For NiS (NiAs type), the biaxial strain in the (0001) plane giving a maximum zone-centre phonon frequency without LO shift of 295.43 cm⁻¹, within 0.80 cm⁻¹, is located through PBEsol calculations in VASP. The answer must come from runs at -2.4, -1.2, 0, +1.2 and +2.4 %, since these are the only settings that can be computed.

Starting at 0 % gives 291.34 cm⁻¹. The first value was too low. A run at +1.2 %, made to find the direction, gives 286.83 cm⁻¹.

A straight line through the last two runs reaches the target near -1.1 %. The nearest available setting, -1.2 %, gives 295.07 cm⁻¹. The search ends at -1.2 %: 295.07 cm⁻¹ meets 295.43 cm⁻¹, after three runs.